We look among 9 crystals that contain lithium for one with a band gap of 1.95 eV, within 0.10 eV. The candidates are calculated one after the other with SCAN, using VASP.

The table below lists the formation energy of each candidate, taken from earlier calculations.

```
candidate	structure	formation energy (eV/atom)
LiY3TeSeS3	P-6	-1.65
RbLiSe	P4/nmm	-1.38
Li2AgSb	Heusler	-0.43
LiI	zinc blende	-1.50
LiAl2Rh	Heusler	-0.87
Li2Be2SbAs	P-6m2	-0.35
LiTaNbAgO6	R3	-2.46
LiY3Te2S3	P-62m	-1.55
Na2Li4HgPb	P4/mmm	-0.33
```

The choice is guided by earlier results for crystals that contain lithium, in which those with a higher formation energy mostly have a smaller band gap. The search begins with LiAl2Rh, for which the calculation gives 0.00 eV. That is too low, so the next candidate is a crystal with a lower formation energy: LiY3TeSeS3, whose formation energy is -1.65 eV/atom. It gives 1.92 eV. Since this agrees with 1.95 eV, the crystal sought has been found, after two runs.